## Selection among crystals of space group I-42m by minimum direct gap

Among 9 crystals of space group I-42m we look for a crystal whose minimum direct gap is 0.72 eV to within 0.10 eV. Each candidate is calculated separately with LDA, using SIESTA 5.4.2.

Values of mean nearest-neighbour distance, known from earlier calculations, are as follows for each candidate.

| candidate | mean nearest-neighbour distance (Å) |
|---|---|
| Cs2RbTaO8 | 1.86 |
| TiSn3O8 | 1.98 |
| SrCaZr2O6 | 2.15 |
| BaCaZr2O6 | 2.18 |
| Mg2GaAuS4 | 2.34 |
| Cs2RbTaSe8 | 2.67 |
| CaZn3O4 | 1.98 |
| Cs2RbTaS8 | 2.41 |
| AlCd2AgTe4 | 2.68 |

For crystals of space group I-42m, earlier results suggest that a larger mean nearest-neighbour distance usually comes with a smaller minimum direct gap, so the choice follows that trend.

The first candidate is Mg2GaAuS4. Its minimum direct gap comes out as 1.63 eV. Since the value exceeds the target, we turn to a crystal with a larger mean nearest-neighbour distance, Cs2RbTaSe8 (2.67 Å). Its result is 0.78 eV. The search ends here after two runs: this crystal meets the target.